We searched 10 crystals that contain sodium for one with a band gap of 9.4 eV, within 0.1 eV, computing the band gap of each candidate in turn with HSE06 in VASP 6.6.1. Before the calculations, the structures were relaxed with a different method, PBEsol. For each candidate the mean atomic mass was known beforehand, as the table shows.

```
candidate         structure  mean atomic mass (u)
NaNbO2             P6_3/mmc                 36.97
Na3AuO                Pm-3m                 56.39
NaLiHgTe2             P-4m2                 97.14
K2NaAlF6              Fm-3m                 24.22
Na2TiMoO6                R3                 28.58
NaNbO3     cubic perovskite                 32.78
NaPO2                  Imm2                 21.49
NaSbSeO                 R3m                 59.93
KNa2AsO4              I-42m                 28.00
NaLiAg6I8             F-43m                105.77
```

Among crystals that contain sodium, a higher mean atomic mass has mostly gone with a smaller band gap in earlier results, and this guides which candidate to try.

1. A first calculation for NaLiAg6I8 yields a band gap of 3.0 eV.
2. The value is below the target, and the next candidate therefore has a lower mean atomic mass. For K2NaAlF6, with 24.22 u, the result is 9.4 eV.

The result falls within the tolerance, so this is the crystal the search was looking for.